The goal is the strain along [11-20] under uniaxial stress that brings the volume per atom of Al3B4N7 (R3m) to 7.847 Å³, with a tolerance of 0.004 Å³. The runs use PET-MAD-S 1.6 in UPET 0.3.1. Only the settings -1, -0.5, 0, +0.5 and +1 % are available for runs.

A first run at 0 % returns 7.827 Å³. Because stretching a crystal usually gives it more volume, a result that is too low points to +1 % as the next setting. That run gives 7.871 Å³.

A straight line through the two latest results meets the target near +0.45 %, so the next run uses +0.5 % and returns 7.849 Å³. That is within the tolerance, which ends the search after three runs.